### Tuning the change in volume per atom of CO2 (P6_222) by adjusting the pressure

Which pressure gives CO2 (P6_222) a change in volume per atom of -3.3 %, within 0.2 %? To find out, we ran r2SCAN calculations in the unnamed code at several settings. The calculations are restricted to the following settings: 3, 6, 9 and 12 GPa.

The first run, at 6 GPa, gives -2.2 %. That result is too high. To see which direction lowers it, a second run is made at 12 GPa, giving -4.2 %.

Based on a linear estimate through the last two runs, the target should lie at about 9.3 GPa. At 9 GPa, the nearest available setting, the result is -3.2 %. This lies within the tolerance, which completes the search.